The share of Hf replaced by Ti at which the lattice parameter c of HfS2 (CdI2 type) reaches 5.6976 Å within 0.0100 Å is sought. It is determined by PBE+D3(BJ) calculations with VASP. Runs are restricted to 0, 25, 50, 75 and 100 %, and no other settings can be used.

The calculation at 50 % yields 5.6342 Å. Since the result is too low and one run does not show the direction, 0 % is tried next. The result is 5.7557 Å. A straight line through the last two runs reaches the target at about 24 %. The nearest available setting is 25 %, which gives 5.6955 Å. Since the target is reached within the tolerance, the search is complete.